# Finding the biaxial strain in the (010) plane that gives Al6Ni5Pd (C2/m) a chosen mean nearest-neighbour distance

Runs with PBEsol in CP2K 2026.2 are used to find the biaxial strain in the (010) plane that brings the mean nearest-neighbour distance of Al6Ni5Pd (C2/m) to 2.484 Å, within 0.001 Å. The choice is limited to -1.5, -0.75, 0, +0.75 and +1.5 %, since runs are possible only there.

The first result, at 0 %, is 2.488 Å. -1.5 % comes next and gives 2.481 Å. It was chosen because the value so far is too high and stretching a crystal usually moves its atoms apart. A linear estimate from the last two runs puts the target near -0.86 %. The closest available setting is -0.75 %, which gives 2.485 Å. This meets the target of 2.484 Å within the tolerance after three runs.

Below, each run appears in the order in which it was made.

```
strain (%),mean nearest-neighbour distance (Å)
0,2.488
-1.5,2.481
-0.75,2.485
```